Objective: find the biaxial strain in the (0001) plane at which the density of states near the Fermi level of Ta3Nb3Pb2 (R32) reaches 0.96 states/eV per atom within 0.02 states/eV per atom. Each run is a PBE calculation in Quantum ESPRESSO. Runs are available only at the following settings: -1.2, 0, +1.2 and +2.4 %.

At 0 %, the calculated value is 1.13 states/eV per atom. Result too high. To establish the direction, the next run is at +1.2 %: 1.03 states/eV per atom. The last two results, joined by a straight line, put the target near +2.0 %. The run is made at +2.4 %, the closest available setting, and gives 0.95 states/eV per atom. This meets the target within the tolerance, which concludes the search.